## The density of Zr3GaMo3Sn (R3) as a function of pressure

At what pressure is the density of Zr3GaMo3Sn (R3) equal to 8.857 g/cm³, within 0.030 g/cm³? We settle this with PBEsol calculations in Quantum ESPRESSO. Calculations can be done at 0, 3, 6, 9 and 12 GPa and at no other settings.

The first run, at 0 GPa, gives 8.698 g/cm³. So far the result is too low. We know that pressure raises the density. That points us to 6 GPa, and this run gives 9.010 g/cm³.

From a linear estimate, the target should lie near 3.1 GPa. The closest setting available is 3 GPa, giving 8.857 g/cm³. The run at 3 GPa gives 8.857 g/cm³, close enough to 8.857 g/cm³, and we stop after three runs.